Finding the strain along [0001] under uniaxial stress that gives ZnIn2SnO6 (R3) the wanted minimum optical phonon frequency

We want to find the strain along [0001] under uniaxial stress that brings the minimum optical phonon frequency of ZnIn2SnO6 (R3) to 110.2 cm⁻¹, within 0.7 cm⁻¹. The minimum optical phonon frequency is calculated with PBEsol, using the unnamed plane-wave code. Calculations can be run only at the following settings: -2.4, -1.2, 0, +1.2 and +2.4 %.

The first run, at +1.2 %, gives 106.2 cm⁻¹. Since the result is too low and the direction is not known from a single run, we try +2.4 %. This gives 101.7 cm⁻¹. A linear estimate from the last two runs puts the target at about +0.1 %. We run the nearest available setting, 0 %, and get 109.9 cm⁻¹. That result is close enough to 110.2 cm⁻¹, and the search stops.